## Tuning the effective electron mass of Sr3ZrHfTiO9 (Amm2) by pressure

We determine the pressure for which the effective electron mass of Sr3ZrHfTiO9 (Amm2) comes to 0.61 mₑ, within 0.01 mₑ, by a sequence of calculations with LDA in VASP. At settings other than 0, 5, 10 and 20 GPa, no runs could be done.

The first run, at 0 GPa, gives 0.64 mₑ. The value from the first run is too high, and that run used the extreme setting. Accordingly, the search continues on the one remaining side with 5 GPa, which gives 0.61 mₑ. The result therefore agrees with the target of 0.61 mₑ within the tolerance, and no further run is needed.